Looking for a crystal with a chosen transverse speed of sound among crystals that contain scandium

Among 9 crystals that contain scandium, I searched for the one whose transverse speed of sound is 6.05 km/s, with a tolerance of 0.08 km/s. I calculated the transverse speed of sound for each candidate in turn using PET-OMAD-S in UPET. Before calculating anything, I listed the known mean atomic mass of every candidate.

| candidate | structure | mean atomic mass (u) |
|---|---|---|
| ScAl2BiN4 | R-3m | 45 |
| Sc3BiN4 | C2/m | 50 |
| Sc2AlGaN4 | P4/mmm | 30 |
| LuScP2O8 | I-4m2 | 34 |
| Sc4Cu3Ru | Im-3m | 59 |
| YSc2AlN4 | Cmme | 33 |
| Y2Sc3AlN6 | Cm | 35 |
| YScIn2N4 | Pm | 52 |
| Sc4AlN5 | C2/m | 28 |

I chose the next candidate based on earlier results for crystals that contain scandium, where a higher mean atomic mass usually comes with a lower transverse speed of sound.

I started with Sc2AlGaN4, which gave 5.66 km/s. To bring the result up, I went to Sc4AlN5, which has a lower mean atomic mass (28 u). Its result was 6.01 km/s. I took this crystal as the answer, having made two runs.